Finding a crystal with a target transverse speed of sound among crystals that contain indium

The question here is which of 12 crystals that contain indium has a transverse speed of sound of 2.699 km/s, within 0.060 km/s. The transverse speed of sound was calculated with PBE in GPAW, for one candidate at a time.

Below, the candidates are listed together with their mean nearest-neighbour distance from earlier calculations.

```
candidate  structure  mean nearest-neighbour distance (Å)
In2S3           R-3c                               2.5883
AlGaInAs3       Imm2                               2.5252
AlInAs2        P-4m2                               2.5401
InS        rock salt                               2.8392
InBi        wurtzite                               2.9535
Al2InSb3        P3m1                               2.7140
AlInS3           R3c                               2.4449
AlInF6           R-3                               1.8665
AlGaInSb3       Imm2                               2.7249
YInAg           I4mm                               3.0335
Al3InP4        P-43m                               2.4153
Li2InPb      Heusler                               3.0162
```

For crystals that contain indium, earlier results indicate that the transverse speed of sound is mostly lower where the mean nearest-neighbour distance is larger. The choice of candidates follows this trend. The first candidate is In2S3, whose transverse speed of sound comes out as 2.191 km/s. The result falls short of the target, which points to a crystal with a smaller mean nearest-neighbour distance. For AlInS3, with 2.4449 Å, the value is 3.034 km/s. Fitting a straight line to the last two results gives a mean nearest-neighbour distance of about 2.5019 Å for the target. The next candidate is AlGaInAs3 (2.5252 Å), the nearest one remaining, which gives 2.683 km/s. The target of 2.699 km/s is met by AlGaInAs3, with 2.683 km/s. The search needed three runs.